For AlGaGeO5 (Pc), I searched for the share of Ge replaced by Si that gives a band gap of 4.749 eV, within 0.050 eV. The runs used r2SCAN in the unnamed plane-wave code. I can only run it at 0, 25, 50, 75 and 100 %.

At 0 %, the first result is 3.820 eV. Since the first run already used a setting at the end of the range, there was nowhere to go but back. Its value had been too low. I moved to 25 %. That run gives 4.017 eV. The direction was right, the distance too short. The next run, at 50 %, gives 4.253 eV. Still short of the target, though in the right direction. At 75 % the result is 4.466 eV. That step went the right way but not far enough. So I went further, to 100 %. It gives 4.750 eV. That is within the tolerance, so the search stops here.